To find out which pressure brought the lattice parameter a of InAgO2 (R-3m) to 3.2549 Å (within 0.0080 Å), I did a series of calculations in UPET 0.3.1 with PET-OMat-S+D3(BJ). The set of settings open to calculation was 0, 4, 8 and 16 GPa, and nothing else.

The first run, at 0 GPa, gave 3.3032 Å.
The result so far was too high, and pressure usually shortens the lattice parameters. That pointed to 8 GPa as the next setting, which gave 3.2107 Å.
A straight line through the last two runs reached the target at about 4.2 GPa. The nearest available setting was 4 GPa, which gave 3.2534 Å.
The result was within the tolerance, which ended the search after three runs.